### Strain along [001] under uniaxial stress and the birefringence of SiO2 (rutile)

At which strain along [001] under uniaxial stress does the birefringence of SiO2 (rutile) reach 0.0556, within 0.0010? LDA calculations in Quantum ESPRESSO 7.5 answer this. All crystal structures are those relaxed with PBEsol before the present runs. Calculations are available only at 0, +1, +2 and +3 %.

At +2 %, the starting point, the result is 0.0635. This is too high, and one run does not show which way to go, so a second run is made at 0 %. It gives 0.0489. The last two results, joined by a straight line, point to about +0.9 %. At +1 %, the nearest setting, the result is 0.0562. This satisfies the tolerance. No more settings are tried.